# Finding the biaxial strain in the (110) plane that gives Cu2ZnSnSe4 (I-42m) a chosen in-plane stress

The question here is at which biaxial strain in the (110) plane the in-plane stress of Cu2ZnSnSe4 (I-42m) reaches -2.466 GPa, within 0.200 GPa. We answer it with LDA calculations in VASP. The list of possible settings is short: -2, -1, +1 and +2 %. Nothing outside that list can be run.

First we try +1 %. The result is 1.187 GPa.

The result is too high. It helps to recall that more stretching needs more tensile stress. Following that, we try -1 %, which gives -1.206 GPa.

The linear estimate from the last two runs is about -2.1 %. We take -2 %, the nearest setting we have, which gives -2.455 GPa.

This is close enough to -2.466 GPa, and we can stop after three runs.